Target: a work function of 4.040 eV for TiTaAlC (P-3m1), within 0.020 eV. Setting to vary: thickness of a film with (10-10) faces. Each value is calculated with PBE in the unnamed plane-wave code. The available settings are 5.3, 8, 10.7 and 13.3 Å. No other values can be run.

The search begins at 13.3 Å, where the value is 3.920 eV. As the first run was made at an end of the range and fell short, there is just one direction left to explore. Trying 8 Å gives 4.038 eV. The result lies within the tolerance, so the search is over.